Adjusting strain along [100] under uniaxial stress to reach a set electronic permittivity for BaPb3O4 (I4mm)

At which strain along [100] under uniaxial stress does the electronic permittivity of BaPb3O4 (I4mm) come to 6.156, within 0.008? This is determined by calculations with PBEsol in the unnamed code. Only -0.75, 0, +0.75 and +1.5 % are available as settings for the runs.

At 0 %, the first calculation yields 6.202. This is too high, and the direction is not yet known. A second run at +1.5 % gives 6.323.

The last two runs, joined by a straight line, point to roughly -0.57 %. Run at -0.75 %: 6.154. This is within tolerance of the target, and the search ends.